For 15 crystals that contain oxygen, the aim was to find one with an effective electron mass of 0.345 mₑ, within 0.070 mₑ. The effective electron mass was obtained one candidate at a time, with rev-vdW-DF2 in VASP 6.6.1. The crystal structures had been relaxed with PBE before these calculations were made. From earlier calculations, the following values of band gap are available for the candidates:

| candidate | structure | band gap (eV) |
|---|---|---|
| SiCO4 | Cc | 5.6 |
| K2GeO3 | C2/c | 2.5 |
| BaZrAl2O6 | R32 | 3.0 |
| MgGeO3 | C2/c | 2.4 |
| BaSrZr2O6 | Amm2 | 3.2 |
| NaLaSn2O6 | I-42m | 1.7 |
| K2SiO3 | C2/c | 2.6 |
| Ba3Nb2ZnO9 | P-3m1 | 2.9 |
| GeCO4 | Cc | 3.2 |
| SiGeC2O8 | P1 | 4.1 |
| BaSrZrTiO6 | Pm | 2.2 |
| CaSn2PbO6 | P4/mmm | 1.2 |
| NaLaHf2O6 | I-42m | 3.9 |
| ZrTiO4 | P4/nbm | 2.9 |
| ZrAl2PbO6 | R32 | 2.3 |

In the search, use was made of earlier results for crystals that contain oxygen, which show that a larger effective electron mass is mostly found together with a larger band gap.

The first calculation was done for BaSrZrTiO6 and gave an effective electron mass of 0.691 mₑ.

Too high a result was obtained, and the next candidate, NaLaSn2O6, was picked for its smaller band gap of 1.7 eV. Its result is 0.303 mₑ.

The target of 0.345 mₑ is met within the tolerance, so this crystal is the one that was sought.